# The thickness of a film with (110) faces at which AlSb (Cmcm) reaches a desired mean nearest-neighbour distance

We look for the thickness of a film with (110) faces that brings the mean nearest-neighbour distance of AlSb (Cmcm) to 2.710 Å, within 0.003 Å, using LDA calculations in CP2K. We can compute the crystal only at 4.2, 8.4, 12.5 and 16.7 Å.

The first run, at 8.4 Å, gives 2.703 Å. That is too low, and one run does not show which way to go, so we try 4.2 Å. It gives 2.663 Å.

The result moved away from the target, so we go the other way, to 16.7 Å, which returns 2.718 Å. The target sits somewhere between 8.4 Å and 16.7 Å. A run at 12.5 Å returns 2.710 Å. That is within the tolerance, so the search stops here.